### Searching crystals of three elements for a wanted minimum direct gap

Goal: a minimum direct gap of 0.564 eV, within 0.090 eV, among 9 crystals of three elements. The minimum direct gap comes from PBE calculations in VASP 6.6.1, one candidate at a time. For each candidate, the table below lists the formation energy from earlier calculations.

\begin{tabular}{lr}
\hline
candidate & formation energy (eV/atom) \\
\hline
Rb4AgCl5 (Immm) & -1.6306 \\
ScAuC (P6\_3mc) & 0.0890 \\
AlInO3 (R32) & -2.1986 \\
Mg2SiO4 (P6\_3mc) & -2.4003 \\
SnPTe3 (P2\_1/c) & -0.0298 \\
Si2CO6 (C2) & -2.1245 \\
InAu7O4 (C2/m) & -0.0447 \\
GeSnC6 (P-42m) & 1.1962 \\
Zn2GeO3 (P6\_3mc) & -1.1633 \\
\hline
\end{tabular}

Among crystals of three elements, the formation energy and the minimum direct gap have mostly moved in opposite directions in earlier results: where the formation energy is higher, the minimum direct gap is usually smaller. The search uses this as a guide.

Starting with ScAuC, the minimum direct gap is 0.327 eV. Below target. The next choice is InAu7O4, with a lower formation energy of -0.0447 eV/atom, giving 0.640 eV. This is the crystal that was looked for, so the search ends here.